**LaZnAgAs2 (P3m1): finding the shear strain between [1-100] and [0001] that gives a chosen minimum direct gap**

Which shear strain between [1-100] and [0001] puts the minimum direct gap of LaZnAgAs2 (P3m1) at 0.70 eV, within 0.01 eV? Calculations with HSE06@PBE in GPAW settle it. All structures had been relaxed with PBEsol before these runs. Runs are only available at 0, +1.8, +3.6 and +5.4 %.

At 0 % the result is 0.67 eV. The value from the first run, at the edge of the available settings, is too low. That leaves one direction only, and +3.6 % gives 0.80 eV. 0 % and +3.6 % bracket the target, so +1.8 % is next. It gives 0.70 eV. That is within the tolerance, so the search stops here.